The aim here is to find the biaxial strain in the (11-20) plane at which the strain normal to the plane of TaNbC (P-3m1) reaches 0.607 %, within 0.100 %. The calculations use LDA in SIESTA. Calculations were possible only at -1.5, -0.75, +0.75 and +1.5 %.

The search begins at +1.5 %, with a result of -0.945 %. The value so far is too low. Since a crystal that is stretched in a plane usually gets thinner across it, the next setting should lie on the side that corrects this, so we try +0.75 %, which gives -0.507 %. A straight line through the last two runs reaches the target at about -1.16 %. The nearest available setting is -1.5 %, which gives 1.132 %. Going by a straight line through the last two runs, the target lies at about -0.78 %. So the next run is at -0.75 %, the nearest possible setting, which gives 0.548 %. With this result inside the tolerance, we can stop the search.

The table below lists all the runs described above, in the order in which they were made.

```
strain (%)	normal strain (%)
1.5	-0.945
0.75	-0.507
-1.5	1.132
-0.75	0.548
```